We want to find the biaxial strain in the (001) plane at which InBiO3 (Pnma) has a minimum direct gap of 2.326 eV, give or take 0.006 eV. To get there, we run PBE+D3 in CP2K 2026.2. Keep in mind that the choices are 0, +1, +2 and +3 %. We can't do a run at any other setting.

Starting at 0 %, we get 2.402 eV.

Too high on the first try, and that was at the end of the range, so there is nothing further in that direction. We go to +1 %, which comes out at 2.366 eV.

The linear estimate from the last two runs puts the target at about +2.1 %. At +2 %, the nearest option, we get 2.325 eV.

So we're within the tolerance, and that ends the search.